Target: an ionisation energy of 4.469 eV, within 0.100 eV, among 12 films that contain silicon. Candidates are run one by one with SCAN in VASP 6.6.1. Structural relaxation used a different method, PBE. Candidates and their band gap, known from earlier calculations:

| candidate | crystal structure | film | band gap (eV) |
|---|---|---|---|
| Si5Ge(100) | Imm2 | 5.8 Å, H-capped | 1.7 |
| Mg2Si(110) | – | 11 Å, Mg at the surface | 0.5 |
| SiGe2C3(010) | Cm | 6.4 Å | 0.4 |
| Si5Te2O8(001) | – | 9 Å, Te at the surface | 1.8 |
| MgSiN2(010) | Pna2_1 | 16.2 Å | 3.5 |
| SiO2(010) | – | 9 Å, O at the surface | 2.1 |
| SiC(11-20) | P-6m2 | 10.8 Å | 0.8 |
| SnSiO4(100) | P-42_1m | 9.1 Å | 2.3 |
| Si5S2O8(001) | – | 9 Å, S at the surface | 3.3 |
| TiSiO4(010) | Cmmm | 15.9 Å | 1.3 |
| Si5Ge2C(100) | I-4 | 13.2 Å | 0.5 |
| SiGe2Sn(100) | C2/m | 20.5 Å, H-capped | 0.2 |

Among films that contain silicon, a larger band gap has mostly gone with a higher ionisation energy in earlier results, and the choice follows this.

Si5S2O8(001) is run first and yields 7.384 eV.

The result exceeds the target, so the search moves to a smaller band gap: SiC(11-20) (0.8 eV) yields 5.211 eV.

That is too high, so a crystal with a smaller band gap is next: SiGe2Sn(100), at 0.2 eV. It gives 4.426 eV.

SiGe2Sn(100) hits the target of 4.469 eV with 4.426 eV, after three runs.